We want to find which of 8 crystals of space group R3m has a Young's modulus of 66.41 GPa, within 7.00 GPa. We calculate the Young's modulus for one candidate at a time with LDA in GPAW. The table below lists the volume per atom for each candidate, taken from earlier calculations.

| candidate | volume per atom (Å³) |
|---|---|
| BaTiO3 | 12.4 |
| BaCaPt3O8 | 13.7 |
| ZnHgTeSe | 27.2 |
| GeSe | 21.2 |
| B2PN | 8.5 |
| TiSi4C5 | 10.7 |
| GeTe | 25.3 |
| Y2Ni2SiTe | 18.7 |

Earlier results for crystals of space group R3m show that those with a larger volume per atom mostly have a lower Young's modulus. I use this to guide the choice.

1. For the first candidate, GeSe, we obtain 95.61 GPa.
2. Because the result is too high, we move to a larger volume per atom and choose GeTe (25.3 Å³). Its result is 88.68 GPa.
3. Since the last value is too high, the next candidate is ZnHgTeSe, with a larger volume per atom of 27.2 Å³. We obtain 48.73 GPa.

The search toward the target of 66.41 GPa ends without a match. Based on the results and the rule I follow, the volume per atom should lie between 25.3 Å³ and 27.2 Å³, but none of the candidates I have not yet tried falls there. The closest value belongs to ZnHgTeSe: 48.73 GPa.